Searching among crystals that contain gallium for a chosen band gap

This section searches 11 crystals that contain gallium for one with a band gap of 4.8 eV, to within 0.2 eV. Candidates are calculated one at a time with PW91 in GPAW 26.7.0. The crystal structures were not relaxed with the method used for the properties but, in a preceding step, with PBEsol. For all candidates the mean atomic mass is available in advance, as shown below.

| candidate | mean atomic mass (u) |
|---|---|
| GaCoCuSb (Pmc2_1) | 78.5 |
| Ga3AsP2 (P3m1) | 57.7 |
| Sr3GaN3 (P6_3/m) | 53.5 |
| TaGaO4 (I4_1/amd) | 52.4 |
| Al3GaO6 (R3) | 24.7 |
| GaGeSbSe4 (I-4m2) | 82.9 |
| GaSb2N3 (P3m1) | 59.2 |
| GaIn3Cu4O8 (P-3m1) | 49.8 |
| GaIn3P4 (Pmmm) | 67.3 |
| AlGa7N8 (P3m1) | 39.2 |
| Al2GaInSbAs3 (Amm2) | 73.1 |

The choice was guided by a trend seen in earlier results for crystals that contain gallium, namely that a higher mean atomic mass mostly comes with a smaller band gap.

1. The search begins with Al2GaInSbAs3, for which the calculation gives 0.5 eV.
2. As this is below the target, the next candidate is Al3GaO6, whose mean atomic mass of 24.7 u is lower. Its calculation yields 4.9 eV.

This value meets the target within the tolerance, so this crystal is the one being looked for.